Calculations with PET-OMAD-S in UPET, made for one candidate at a time, are used to identify which of 12 crystals with the wurtzite structure has an entropy at 298 K of 35.88 J/(K·mol of atoms), within 1.00 J/(K·mol of atoms). The following table lists the mean nearest-neighbour distance of each candidate, known from earlier calculations.

```
candidate  mean nearest-neighbour distance (Å)
InP                                       2.54
InAs                                      2.64
InSb                                      2.82
BAs                                       2.07
InN                                       2.16
CdS                                       2.52
AlP                                       2.37
GaP                                       2.35
GaN                                       1.95
ZnO                                       1.97
BP                                        1.95
ZnTe                                      2.63
```

Earlier results for crystals with the wurtzite structure show that those with a larger mean nearest-neighbour distance mostly have a higher entropy at 298 K, and this guides the choice.

The search starts with GaP, whose entropy at 298 K is found to be 27.35 J/(K·mol of atoms).

This is too low, so a crystal with a larger mean nearest-neighbour distance comes next: ZnTe, whose mean nearest-neighbour distance is 2.63 Å. It gives 41.15 J/(K·mol of atoms).

According to a linear estimate from the last two results, the target corresponds to a mean nearest-neighbour distance of about 2.52 Å. The nearest remaining candidate is CdS, at 2.52 Å, which yields 36.53 J/(K·mol of atoms).

At 36.53 J/(K·mol of atoms), the result for CdS lies within the tolerance, completing the search after three runs.